HSE06 calculations in the unnamed code are used to find, among 14 crystals that contain silicon, one with a band gap of 5.3 eV. A result within 0.3 eV counts as a match. Candidates are calculated one by one. The geometries used here come from an earlier relaxation with PBEsol.

The mean atomic mass of each candidate is already known and listed below.

<table>
<tr><th>candidate</th><th>structure</th><th>mean atomic mass (u)</th></tr>
<tr><td>WSi2</td><td>P6_222</td><td>80.0</td></tr>
<tr><td>SiO2</td><td>P6_522</td><td>20.0</td></tr>
<tr><td>CrPt3Si4</td><td>R3</td><td>93.7</td></tr>
<tr><td>WSiO5</td><td>Amm2</td><td>41.7</td></tr>
<tr><td>Si3GeO8</td><td>P3m1</td><td>23.7</td></tr>
<tr><td>SiO2</td><td>I4_1/amd</td><td>20.0</td></tr>
<tr><td>Li2CdCo6Si3</td><td>Cmmm</td><td>47.0</td></tr>
<tr><td>Si7PbC8</td><td>P3m1</td><td>31.2</td></tr>
<tr><td>FeCo3Si2</td><td>Cm</td><td>48.1</td></tr>
<tr><td>Si6Ge7Sn</td><td>C2</td><td>56.8</td></tr>
<tr><td>Co4SiGe3</td><td>R3</td><td>60.2</td></tr>
<tr><td>ZrSiO4</td><td>Cmmm</td><td>30.6</td></tr>
<tr><td>TiSiO4</td><td>F-43m</td><td>23.3</td></tr>
<tr><td>VMo2Si2N5</td><td>R3m</td><td>36.9</td></tr>
</table>

Within crystals that contain silicon, the band gap is mostly smaller where the mean atomic mass is higher. Earlier results show this trend. It guides which candidate comes next.

Starting with WSiO5 gives 0.0 eV.

Too low. SiO2 (P6_522) is chosen next for its lower mean atomic mass of 20.0 u. The result is 7.4 eV.

By a straight line through the last two results, the target lies at a mean atomic mass of about 26.2 u. Among those not yet calculated, Si3GeO8 is closest, with 23.7 u. Its result is 6.6 eV.

Too high. Si7PbC8 is chosen next for its higher mean atomic mass of 31.2 u. The result is 0.9 eV.

This is too low. A crystal with a lower mean atomic mass is next: ZrSiO4, with 30.6 u. It gives 3.1 eV.

This search ends with no crystal found. It used five runs. The wanted mean atomic mass is expected between 23.7 u and 30.6 u, based on the results and the search rule. The candidates not yet computed all fall outside that range. The best result is 6.6 eV, obtained for Si3GeO8.